I searched 13 films with (100) faces for an electron affinity of 3.78 eV within 0.10 eV. The electron affinity of each candidate was computed individually with PBEsol in VASP 6.6.1. I took the structures from an earlier relaxation with PBE. The band gap of each candidate is known from earlier calculations and is listed in the following table.

| candidate | crystal structure | film | band gap (eV) |
|---|---|---|---|
| Lu2Si3N4O3(100) | P-42_1m | 7.6 Å | 1.241 |
| HfSnO4(100) | P-42_1m | 4.8 Å | 2.242 |
| Ta2O5(100) | Cmmm | 3.9 Å | 2.902 |
| LiSiNO(100) | Pca2_1 | 10.5 Å | 3.523 |
| Na3HF2(100) | C2/m | 15.1 Å | 3.601 |
| ZnCd2Se3(100) | I-4m2 | 4.3 Å | 1.915 |
| HfTiO4(100) | Pmn2_1 | 7.8 Å | 3.843 |
| TiSiO4(100) | Cmmm | 15.7 Å | 0.855 |
| Cd3TeSeS(100) | Imm2 | 8.9 Å | 1.106 |
| Mg2Ti3O8(100) | C2/m | 4.9 Å | 2.766 |
| Zn5TeS4(100) | I-4m2 | 7.9 Å | 1.327 |
| HfO2(100) | P4_2/nmc | 12.6 Å | 3.533 |
| ScPO4(100) | I-4 | 14.3 Å | 2.837 |

In earlier results for films with (100) faces, those with a larger band gap mostly had a smaller electron affinity. I relied on this when choosing the next candidate. I began with HfTiO4(100), which gave 3.59 eV. To bring the value up, I chose Na3HF2(100), whose band gap is smaller at 3.601 eV. Its result was 0.86 eV. The result for Na3HF2(100) moved away from the target, against the rule of thumb, so the band gap is not all that counts. As the result was below the target, the next candidate needed a smaller band gap. Zn5TeS4(100), with 1.327 eV, gave 3.80 eV. With this result inside the tolerance, this crystal is the one sought, found after three runs.